## A crystal with a chosen surface energy from among films with (111) faces

The question here is which of 15 films with (111) faces has a surface energy of 0.217 J/m², within 0.040 J/m². The surface energy is calculated with r2SCAN in VASP, for one candidate at a time. Earlier calculations provide the mean nearest-neighbour distance for every candidate, as collected below.

| candidate | crystal structure | film | mean nearest-neighbour distance (Å) |
|---|---|---|---|
| Al3Cu(111) | Cu3Au type | 4.5 Å | 2.71 |
| K2PtBr6(111) | Fm-3m | 17.3 Å | 2.72 |
| Ni3Ge(111) | Cu3Au type | 10.2 Å | 2.47 |
| Rb2SnCl6(111) | Fm-3m | 11.7 Å | 2.68 |
| Cd3Ni(111) | Cu3Au type | 7.1 Å | 2.80 |
| K2S(111) | antifluorite | 4.2 Å | 3.21 |
| Cs2PtI6(111) | Fm-3m | 19.5 Å | 3.00 |
| AgAu3(111) | Cu3Au type | 9.4 Å | 2.89 |
| Cu2O(111) | Pn-3m | 12.1 Å | 1.84 |
| Li2Se(111) | antifluorite | 17.2 Å | 2.57 |
| Cs2ZrI6(111) | Fm-3m | 6.7 Å | 3.12 |
| BaCl2(111) | fluorite | 4.3 Å | 3.19 |
| Ca2Si(111) | antifluorite | 4.1 Å | 3.10 |
| Rb2PtI6(111) | Fm-3m | 12.9 Å | 2.96 |
| Li2O(111) | antifluorite | 10.5 Å | 1.97 |

Earlier results for films with (111) faces show that those with a larger mean nearest-neighbour distance mostly have a lower surface energy. This guides the choice among the candidates.

For the first candidate, Li2O(111), the surface energy is found to be 0.650 J/m². As the last result is too high, we move to Ni3Ge(111), whose mean nearest-neighbour distance is larger at 2.47 Å, and obtain 1.837 J/m². Contrary to the rule of thumb, Ni3Ge(111) takes the result further from the target, which shows that the mean nearest-neighbour distance is not the only factor at work. We continue the search all the same. Since the result exceeds the target, we turn to a larger mean nearest-neighbour distance and take K2S(111), with 3.21 Å, which gives 0.205 J/m². This is the crystal that was sought, and the search ends here.